## Finding the biaxial strain in the (0001) plane that gives NbWTe2Se2 (P3m1) a chosen in-plane stress

The goal is to find the biaxial strain in the (0001) plane that gives NbWTe2Se2 (P3m1) an in-plane stress of 4.23 GPa, within 0.50 GPa. Calculations with optB88-vdW in CP2K are used for this. We were limited to runs at -3, -1.5, +1.5 and +3 %.

The first calculation is at −1.5 %. The result is −2.52 GPa. So far the result is too low. Since more stretching needs more tensile stress, the next setting should be +1.5 %. The run with +1.5 % gives 2.26 GPa.

The last two runs define a straight line. This line reaches the target at roughly +2.7 %. The run at the nearest setting, +3 %, gives 4.32 GPa. The result matches 4.23 GPa within the tolerance. So the search stops after three runs.